The aim is to find the strain along [111] under uniaxial stress at which the mean nearest-neighbour distance of BP (zinc blende) reaches 1.9580 Å, within 0.0009 Å. This is determined with PBEsol calculations in Quantum ESPRESSO. Runs are available at -1, 0, +1 and +2 % and at no intermediate or further settings.

The run at +2 % is the first and gives 1.9619 Å. The result so far is too high. Since stretching a crystal usually moves its atoms apart, the next run used 0 %, which gave 1.9574 Å. This meets the target within the tolerance. The search stops here, with two runs made in total. The interpolated setting that gives exactly 1.9580 Å is about +0.27 %.